For WMoSe2S2 (P-6m2), the strain along [1-100] under uniaxial stress was sought at which the minimum direct gap equals 1.139 eV to within 0.006 eV, using VASP with PBE+D3(BJ). Of all conceivable settings, runs are possible only at -0.75, 0, +0.75 and +1.5 %.

The first run, at 0 %, gave 1.181 eV. As the result lies above the target and the trend is not yet known, a second point was calculated at +0.75 %, with the result 1.139 eV. The target of 1.139 eV is thereby met within the tolerance, and the search was stopped.